We have 8 crystals with the wurtzite structure and want one with a minimum optical phonon frequency of 73.85 cm⁻¹, within 2.00 cm⁻¹. The minimum optical phonon frequency is calculated for one candidate at a time, with SevenNet-l3i5+D3(BJ) using SevenNet. Each candidate's volume per atom has been calculated before, and the values are summarised below.

```
candidate,volume per atom (Å³)
CdTe,34.8
AlAs,22.8
GaSb,28.0
GaAs,22.9
ZnO,12.2
InN,15.8
GaP,20.2
CdS,25.3
```

In earlier results for crystals with the wurtzite structure, the volume per atom and the minimum optical phonon frequency have mostly moved in opposite directions, so that a larger volume per atom usually means a lower minimum optical phonon frequency. We follow this pattern when choosing the next candidate.

For the first candidate, InN, the minimum optical phonon frequency is 84.71 cm⁻¹.

This is above the target. A larger volume per atom should help. GaP has a volume per atom of 20.2 Å³, and its result is 80.98 cm⁻¹.

Joining the last two results with a straight line points to a volume per atom near 28.6 Å³. The closest remaining candidate is GaSb, at 28.0 Å³, which yields 40.22 cm⁻¹.

A straight line through the last two results puts the target at a volume per atom of about 21.6 Å³. Of the remaining candidates, AlAs comes nearest, with 22.8 Å³, and gives 72.55 cm⁻¹.

With this result the search ends: this crystal is the one that was looked for.